Which of 13 films with (10-10) faces has a surface energy of 0.622 J/m², within 0.050 J/m²? We calculate the surface energy for one candidate at a time, with PET-OMat-S+D3(BJ) in UPET. The table shows the mean nearest-neighbour distance for each candidate. These values come from earlier calculations.

| candidate | crystal structure | film | mean nearest-neighbour distance (Å) |
|---|---|---|---|
| ZnO(10-10) | wurtzite | 5.6 Å | 1.894 |
| AlInSe3(10-10) | R32 | 7.8 Å | 2.455 |
| Sr3P2(10-10) | P-3m1 | 4.4 Å | 2.935 |
| ZnS(10-10) | wurtzite | 10.0 Å | 2.280 |
| Mg3Se2S(10-10) | P-3m1 | 6.6 Å | 2.445 |
| AlAs(10-10) | wurtzite | 10.4 Å | 2.424 |
| CdHgS2(10-10) | P6_3mc | 7.2 Å | 2.464 |
| ScAlN2(10-10) | R-3m | 4.3 Å | 1.939 |
| AlGa2In3N6(10-10) | P31m | 5.1 Å | 1.937 |
| Zn2SeS(10-10) | P6_3mc | 3.4 Å | 2.290 |
| InCuO2(10-10) | R-3m | 3.8 Å | 1.877 |
| CdSe(10-10) | wurtzite | 7.5 Å | 2.599 |
| InN(10-10) | wurtzite | 6.2 Å | 2.087 |

Earlier results hold a useful hint for films with (10-10) faces. Those with a larger mean nearest-neighbour distance tend to have a lower surface energy. So the mean nearest-neighbour distance guides the search. We begin with InCuO2(10-10) and obtain 1.413 J/m². This is too high. So we pick a crystal with a larger mean nearest-neighbour distance: ZnS(10-10), with 2.280 Å. It gives 0.631 J/m². With this crystal the search is complete.